The target is a surface energy of 0.440 J/m², within 0.020 J/m², among 16 films with (010) faces that contain antimony. The surface energy is obtained for one candidate at a time from PBEsol calculations in the unnamed plane-wave code.

The table below gives, for each candidate, the mean nearest-neighbour distance from earlier calculations.

```
candidate          crystal structure    film  mean nearest-neighbour distance (Å)
Ga3InSbAs3(010)                   Cm  10.4 Å                                2.491
Al2Ga3InSb6(010)                  Cm  19.7 Å                                2.659
CdSbS2Br(010)                   C2/m   5.9 Å                                2.549
GaIn2Sb2As(010)                 Imm2  13.3 Å                                2.620
SrCaCd4Sb4(010)                 C2/m   4.7 Å                                2.891
GeSnSb2Te5(010)                   Cm   9.2 Å                                2.864
Ga5SbAs4(010)                     Cm   8.1 Å                                2.455
GaIn4Sb3As2(010)                  Cm   6.7 Å                                2.643
Al2GaInSbAs3(010)                 Cm   6.2 Å                                2.493
LaSbO4(010)                     Pbcn  12.9 Å                                2.031
Al3SbAsP(010)                     Cm   4.1 Å                                2.378
InAu3BiSb(010)                P2_1/m   4.1 Å                                2.733
Ga3InSb2AsP(010)                  Cm  10.5 Å                                2.467
NaCdSb(010)                     Pnma   7.1 Å                                2.941
CaAgSb(010)                     Pnma   4.6 Å                                2.824
Ga4SbAsP2(010)                    Cm   8.0 Å                                2.387
```

For films with (010) faces that contain antimony, earlier results indicate that the surface energy is mostly lower where the mean nearest-neighbour distance is larger. The choice of the next candidate follows this.

The search begins with GaIn2Sb2As(010), which gives 0.466 J/m².

The result lies above the target. Moving to a larger mean nearest-neighbour distance, the next candidate is Al2Ga3InSb6(010), at 2.659 Å, and it gives 0.596 J/m².

Contrary to expectation from the rule of thumb, the result for Al2Ga3InSb6(010) moved away from the target. The mean nearest-neighbour distance is thus only a partial guide, and the search goes on. With the value too high, SrCaCd4Sb4(010) is chosen next for its larger mean nearest-neighbour distance of 2.891 Å. Its result is 0.495 J/m².

Since the value is too high, a candidate with a larger mean nearest-neighbour distance follows, namely NaCdSb(010) with 2.941 Å. The calculation gives 0.442 J/m².

This identifies the crystal sought, after four runs.